The aim is to find, among 12 crystals that contain tungsten, one whose Drude plasma energy equals 4.75 eV within 0.20 eV. Candidates are calculated one at a time with PBE, using VASP. Values of Fermi velocity for all candidates, known from earlier calculations, are collected in the table below.

```
candidate          mean Fermi velocity (×10⁵ m/s)
TiWC (R3m)                                   2.58
Nb3W (Fm-3m)                                 5.71
TiAgRuW (P4mm)                               3.37
ZrWC2 (P-6m2)                                4.88
NbW (Imma)                                   6.61
WSiC2 (P-4m2)                                3.91
HfWCN (P3m1)                                 3.55
VWPC (R3m)                                   3.42
TaW (CsCl type)                              6.70
ZrWSi (P3m1)                                 3.82
PtW3 (Cu3Au type)                            6.05
TaW2 (P-3m1)                                 7.14
```

Among crystals that contain tungsten, a higher Fermi velocity mostly goes with a higher Drude plasma energy, according to earlier results. The search uses this trend. We start with Nb3W, which gives 8.44 eV. To lower the result, we select TiWC, with a lower Fermi velocity of 2.58 ×10⁵ m/s. Its value is 3.03 eV. The linear estimate from the last two results places the target near a Fermi velocity of 3.58 ×10⁵ m/s. The closest remaining candidate is HfWCN, at 3.55 ×10⁵ m/s, which yields 3.59 eV. The value is too low. We therefore turn to WSiC2, whose Fermi velocity is higher at 3.91 ×10⁵ m/s, and obtain 5.57 eV. A straight line through the two most recent results meets the target at a Fermi velocity near 3.76 ×10⁵ m/s. The nearest remaining candidate, ZrWSi with 3.82 ×10⁵ m/s, gives 3.87 eV. The results indicate that the wanted crystal should have a Fermi velocity between 3.82 ×10⁵ m/s and 3.91 ×10⁵ m/s, in line with the rule used to select candidates. None of the candidates not yet computed lies in this range. The closest value obtained was 5.57 eV, for WSiC2, with 4.75 eV as the target. The search comprised five runs in total.